**Finding the thickness of a film with (11-20) faces at which GaAlN2 (R3m) reaches a target mean nearest-neighbour distance**

At which thickness of a film with (11-20) faces the mean nearest-neighbour distance of GaAlN2 (R3m) comes to 1.8486 Å, within 0.0010 Å, is settled here by calculations with PET-OMat-S in UPET 0.3.1. Only the settings 4.7, 6.3, 7.8 and 9.4 Å were available for the runs.

First, 7.8 Å is tried, giving 1.8718 Å.

One run does not reveal in which direction a lower value lies, so a second run is made at 6.3 Å. The result is 1.8557 Å.

The direction was right but the step too small, so the run continues further at 4.7 Å, which yields 1.8486 Å.

This is within the tolerance, so the search ends here.

In the table below, the runs described above appear in the order in which they were carried out.

```
thickness (Å),mean nearest-neighbour distance (Å)
7.8,1.8718
6.3,1.8557
4.7,1.8486
```